Finding the strain along [0001] under uniaxial stress that gives AlN (P6_3/mmc) a chosen band gap

This entry seeks the strain along [0001] under uniaxial stress at which AlN (P6_3/mmc) has a band gap of 4.023 eV. A deviation of 0.020 eV is accepted. The runs use SCAN in GPAW. The structures used here come from an earlier relaxation with PBE. Each run must use one of the settings -2.4, -1.2, 0, +1.2 and +2.4 %.

The first run, at +1.2 %, gives 3.754 eV. The result is too low. A second point is needed to find the direction. At +2.4 % the value is 3.665 eV. A straight line through the two latest points reaches the target at roughly -2.4 %. The setting -2.4 % comes closest. The run there gives 4.011 eV. The tolerance is met. The search is complete after three runs.